Goal for LaC2 (I4/mmm): find the pressure at which its change in volume per atom reaches −4.2 %, within 0.3 %. We calculate this with LDA in CP2K 2026.2. The available settings are limited to 2.5, 5, 7.5 and 10 GPa, and the answer must be sought among these.

The first run, at 10 GPa, gives −7.5 %.

Since the first run already used an extreme setting and its value was too low, the search can only move one way. 5 GPa is next and gives −4.1 %.

That matches −4.2 % within the tolerance. Search finished.

Between the runs, interpolation gives about 5.15 GPa for exactly −4.2 %.